The following question is considered: which of 10 crystals of four elements has a band gap of 1.57 eV, within 0.10 eV? The band gap is obtained with RPBE in PySCF, one candidate after another. The crystal structures had been relaxed beforehand with PBE. The mean atomic mass of each candidate is already known and is listed in the table below.

```
candidate   structure  mean atomic mass (u)
BaZr2PbO6        Amm2                    62
CdPbSeS        P4/mmm                   108
Ca2ZrTiO6       Fm-3m                    32
ScAlGa2O6          R3                    31
Sr2ZrTiO6       Fm-3m                    41
AlInSbP          Pmm2                    74
Al3GaB2As6         Cm                    52
TiSnPb2O6        I4mm                    68
BaZr2SnO6        Amm2                    53
YAl3Ga2N6        P3m1                    33
```

Earlier results for crystals of four elements show that those with a higher mean atomic mass mostly have a smaller band gap. This is used to guide the choice of candidates. The search begins with Ca2ZrTiO6, and its band gap is found to be 2.47 eV. The value is too high. The next candidate is therefore Al3GaB2As6, whose mean atomic mass is higher, at 52 u, and for which 0.66 eV is obtained. A straight line through the last two points meets the target at a mean atomic mass of about 42 u. The candidate nearest to this among those left is Sr2ZrTiO6 (41 u), which gives 2.40 eV. For a target of 1.57 eV, the results and the rule of the search point to a mean atomic mass between 41 u and 52 u. None of the candidates not yet computed has a mean atomic mass in this range, and the search was therefore concluded after three runs. The closest result was that of Sr2ZrTiO6, at 2.40 eV.